Here the question is which of 9 point defects in crystals that contain nitrogen reaches a substitution energy of -2.061 eV within 0.200 eV, answered by calculating one candidate at a time with MACE-MPA-0+D3(BJ) in MACE.

For reference, the table below lists the change in volume per atom of all candidates, taken from earlier calculations.

```
candidate  crystal structure                      defect  change in volume (%)
Al2GaN3               I4/mmm   C-doped, cell of 30 atoms                   1.3
Y3InN4                  R-3m  Zr-doped, cell of 32 atoms                  -1.2
Sc3AlN4               I4/mmm   C-doped, cell of 32 atoms                   0.9
GaAlN2                    Cm   O-doped, cell of 36 atoms                   0.5
Si3Ge3N8                  Cc  Se-doped, cell of 28 atoms                   5.7
SiGe5N8                   Pm  In-doped, cell of 28 atoms                   3.7
Si2SnN4                   Cc   O-doped, cell of 28 atoms                   0.4
CdSiN2                   R3m  Ag-doped, cell of 28 atoms                  -1.3
GaN              zinc blende  Si-doped, cell of 32 atoms                   4.0
```

Among point defects in crystals that contain nitrogen, a larger change in volume per atom has mostly gone with a higher substitution energy in earlier results, and the choice of candidates follows this trend.

The search opens with O-doped Si2SnN4, whose substitution energy comes out at -2.391 eV. Below target. Next is C-doped Sc3AlN4, chosen for its larger change in volume per atom (0.9 %), with the result 3.636 eV. Joining the last two results by a straight line gives an estimated change in volume per atom of about 0.4 %, and O-doped GaAlN2, with 0.5 %, is the closest candidate left. Its result is -1.992 eV. This matches -2.061 eV within the tolerance, and the search ends with this crystal.